Worked exercise: searching crystals of space group F-43m for a given Fermi velocity

Exercise: search 12 crystals of space group F-43m for a Fermi velocity of 8.81 ×10⁵ m/s. The tolerance is 0.30 ×10⁵ m/s. We calculate one candidate at a time with PBEsol in ABINIT. Earlier calculations provide one number per candidate, the volume per atom. The table shows them.

```
candidate,volume per atom (Å³)
LiMgRhSn,16.0
TiAlNiCu,12.8
NbVMo2,15.2
NbWMo2,15.9
TaNbW2,16.5
TaNbRuW,15.8
InCuAgPd,15.7
TaRuWMo,15.4
LiMgPdSn,16.6
AlAgPtRu,14.6
GaAgPtRu,14.7
LiMgAgSn,18.4
```

Earlier results give us a guide for crystals of space group F-43m. The volume per atom and the Fermi velocity mostly rise together in them. So a larger volume per atom points to a higher Fermi velocity. The search begins with TiAlNiCu, which gives 3.17 ×10⁵ m/s. The result falls short of the target. The next candidate should have a larger volume per atom. We take TaRuWMo, whose volume per atom is 15.4 Å³, and obtain 4.00 ×10⁵ m/s. We are below the target. We therefore move to a larger volume per atom. The candidate LiMgAgSn has 18.4 Å³ and gives 8.84 ×10⁵ m/s. The tolerance is met. We have found the crystal after three runs.